Which of the crystals of three elements has the wanted formation energy

We look for a crystal among 14 crystals of three elements whose formation energy is −3.3834 eV/atom, to within 0.1000 eV/atom. Candidates are calculated one by one with r2SCAN in GPAW 26.7.0. The table below gives the mean atomic mass of every candidate, which is known beforehand.

```
candidate  structure  mean atomic mass (u)
Cd4SeS3         P3m1                 78.10
Zn5SnTe6        P3m1                100.93
Ti3MoSi4          Pm                 43.99
Cs2CoF6        Fm-3m                 48.75
HfNb7N8         Cmmm                 58.81
Cu5PdSn2          Pm                 82.70
Au3BiTe4        C2/m                163.79
SrHfO3          Pnma                 62.82
Y3Zn2Ag        P-3m1                 84.22
Hf2AlC          Imm2                 98.99
YAl3O6            R3                 26.58
Ta3VB4            Cm                 79.63
Ge4Te3Se        C2/m                 94.04
BaSrSn6        Fm-3m                117.15
```

In earlier results for crystals of three elements, the formation energy was mostly higher when the mean atomic mass was higher. The next candidate is chosen with this in mind.

For the first candidate, BaSrSn6, the formation energy comes out as −0.3392 eV/atom. Since the result exceeds the target, the next choice is YAl3O6, whose mean atomic mass of 26.58 u is lower. It yields −3.3424 eV/atom. This is the crystal we were looking for, and the search ends here.